Here is the question. At which pressure does the volume per atom of Au (fcc) reach 15.8 Å³, within 0.1 Å³? We answer it with PBEsol calculations in the unnamed plane-wave code. There are runs at -2, -1, 0, 0.9, 4.5, 9, 15, 22.5 and 30 GPa. Those are the only settings we can use.

First try: 0.9 GPa. That gives 16.9 Å³. The value came out too high. What we know is that pressure lowers the volume per atom. So 4.5 GPa is the sensible next step. It gives 16.6 Å³.

The last two runs define a straight line. That line reaches the target around 14.10 GPa. So we go to 15 GPa, which gives 15.9 Å³. This is close enough to 15.8 Å³. We are done, after three runs.